A search among crystals of three elements for a chosen effective hole mass

Among 16 crystals of three elements, a crystal with an effective hole mass of 1.466 mₑ, within 0.050 mₑ, was sought. Candidates were calculated one after another with PBEsol in FLEUR MaX-R8.1. The structures used here had previously been relaxed with PBE.

For each candidate, the minimum direct gap from earlier calculations is collected in the table below.

```
candidate         structure  minimum direct gap (eV)
SrMg2P2               P-3m1                     2.07
Sc3InN4                R-3m                     1.60
CdPbTe2                P3m1                     1.19
YAlN2                P4/mmm                     0.32
SrMg2Bi2              P-3m1                     0.36
YTaO4                 P-4m2                     2.79
Mg4ZrN4               P-43m                     2.73
Sc2GaN3                Immm                     1.65
TlPbI3     cubic perovskite                     1.35
Ba4PbO5              I4/mmm                     1.17
Al2SbAs               P-4m2                     0.60
KInTe2               I4/mcm                     1.14
LuAlN2             I4_1/amd                     0.98
Pb2SeS                 Pmm2                     0.38
LuTlO2                 R-3m                     1.40
NaBiO2                 C2/m                     1.59
```

Earlier results for crystals of three elements showed that those with a larger minimum direct gap mostly had a larger effective hole mass, and this guided the choice of candidates.

The search began with CdPbTe2, which gave 0.510 mₑ.

The result was too low. A candidate with a larger minimum direct gap was therefore chosen, Sc3InN4 at 1.60 eV, and it gave 0.396 mₑ.

With Sc3InN4, the value moved further from the target, against expectation. This indicated that other factors besides the minimum direct gap played a part, and the search continued. Since the result was too low, the next candidate was chosen with a larger minimum direct gap. This was SrMg2P2 (2.07 eV), which gave 0.332 mₑ.

The result for SrMg2P2 moved away from the target, against the rule of thumb, which showed that the minimum direct gap was not all that mattered. The search was continued. To bring the value up, the search moved to a larger minimum direct gap: YTaO4, with 2.79 eV, gave 1.446 mₑ.

This crystal met the target within the tolerance, which concluded the search after four runs.